Target: maximum gap near the Fermi level = 3.307 eV ± 0.100 eV. Candidates: 11 zinc-doped crystals. Method: PBEsol in the unnamed code, one candidate per run.

The table lists the change in volume per atom of each candidate as obtained in earlier calculations.

\begin{tabular}{lrrr}
\hline
candidate & crystal structure & defect & change in volume (\%) \\
\hline
LaAlO3 & R-3c & Zn-doped, cell of 70 atoms & 0.907 \\
LiAl10CuO16 & P2/m & Zn-doped, cell of 28 atoms & 1.135 \\
AlGa2N3 & P6\_3mc & Zn-doped, cell of 48 atoms & 0.138 \\
Al2Ga2SbAs3 & Amm2 & Zn-doped, cell of 48 atoms & -0.308 \\
Sc2AlGaO6 & R3 & Zn-doped, cell of 40 atoms & 0.384 \\
Sr2NbAlO6 & Fm-3m & Zn-doped, cell of 40 atoms & 1.327 \\
TaNbAl2O8 & Cm & Zn-doped, cell of 36 atoms & 1.536 \\
AlIn3N4 & Pm & Zn-doped, cell of 32 atoms & 0.823 \\
ScAl2InO6 & R3 & Zn-doped, cell of 40 atoms & 1.865 \\
AlGaSbP & Cm & Zn-doped, −1.5\% biaxial strain in the (10-10) plane, cell of 36 atoms & -0.411 \\
Al3InAs3P & Pm & Zn-doped, cell of 32 atoms & -0.379 \\
\hline
\end{tabular}

Among zinc-doped crystals, a larger change in volume per atom has in earlier results mostly gone with a larger maximum gap near the Fermi level. The choice of candidates follows this rule.

1. The first candidate is Zn-doped Al2Ga2SbAs3, with a maximum gap near the Fermi level of 0.306 eV.
2. The result falls short of the target. The next candidate has a larger change in volume per atom: Zn-doped Sr2NbAlO6 (1.327 %), giving 2.878 eV.
3. A linear estimate gives about 1.600 % for the change in volume per atom required. Among the candidates not yet calculated, Zn-doped TaNbAl2O8 is closest at 1.536 %. Its result is 3.319 eV.

The tolerance is met, and this crystal is the one looked for. The search took three runs.